For LiF (rock salt), the question was which share of Li replaced by Cs would bring the lattice parameter a to 5.9767 Å, within 0.0400 Å. Runs with optB88-vdW in CP2K were made to settle it. Runs could be carried out only at 0, 25, 50, 75 and 100 %, so the search was restricted to these settings.

The search started with a run at 25 %, which gave 5.1866 Å. The value was too low. Since one run could not tell us the direction, we tried 0 % next and obtained 4.0501 Å. A straight line through the last two runs reached the target at about 42 %. The nearest available setting was 50 %, which gave 5.6110 Å. The result had moved towards the target without reaching it, so 75 % was tried next, with 5.8690 Å as the result. Since the last step had not gone far enough, we continued to 100 %, which gave 6.0504 Å. The runs for 75 % and 100 %, neighbours among the available settings, lay on either side of 5.9767 Å. Both were outside the tolerance, so no setting was found. The nearer result was 6.0504 Å for 100 %. Along a straight line between the two results, the target would have been reached at about 90 %.

All runs from this exercise are collected in the following table in the order in which they were made.

```
share replaced (%)   a (Å)
25                  5.1866
0                   4.0501
50                  5.6110
75                  5.8690
100                 6.0504
```